**TiSi (Pnma): adjusting biaxial strain in the (100) plane to reach a prescribed strain normal to the plane**

The question addressed is which biaxial strain in the (100) plane brings the strain normal to the plane of TiSi (Pnma) to -1.0 %, within 0.2 %. Answers are obtained from PBE calculations carried out in VASP 6.6.1. Within this study, a crystal can be evaluated at -2.4, -1.2, +1.2 and +2.4 % only.

The search begins at +2.4 %, where the result is -2.0 %.

So far the value is too low. It is known that a crystal that is stretched in a plane usually gets thinner across it. The search therefore moves to -1.2 %, and the result is 1.1 %.

According to a linear estimate based on the last two runs, the target should be met at about +1.2 %. At +1.2 %, the nearest setting that can be used, the result is -1.0 %.

This agrees with the target of -1.0 % within the tolerance, and the search ends after three runs.